**Screening crystals that contain gold for maximum zone-centre phonon frequency without LO shift**

Which of 9 crystals that contain gold has a maximum zone-centre phonon frequency without LO shift of 220.02 cm⁻¹, within 4.00 cm⁻¹? Candidates are calculated one after another with MACE-MPA-0 in MACE. Below, the candidates appear with their mean atomic mass, which is known in advance.

| candidate | structure | mean atomic mass (u) |
|---|---|---|
| Ni3Au3Sn2 | P-6m2 | 126 |
| Ag2AuSn | Heusler | 133 |
| In3Au2 | P-3m1 | 148 |
| NiAuPdSn | P3m1 | 120 |
| Ti3Au | Cu3Au type | 85 |
| Mn3Zn2Au | Cmmm | 82 |
| Ni3AuSn2 | P-3m1 | 102 |
| Ni2AuSn | P4/mmm | 108 |
| Au10SnBi | C2 | 191 |

In earlier results for crystals that contain gold, crystals whose mean atomic mass is higher mostly had a lower maximum zone-centre phonon frequency without LO shift. The search follows this rule within the family.

The search opens with Au10SnBi, whose maximum zone-centre phonon frequency without LO shift comes out as 118.35 cm⁻¹. The value is below the target. A candidate with a lower mean atomic mass, Ni2AuSn at 108 u, gives 185.51 cm⁻¹. With the result too low, Mn3Zn2Au is chosen for its lower mean atomic mass of 82 u. It returns 221.09 cm⁻¹. With this result, the crystal sought has been found, and the search stops after three runs.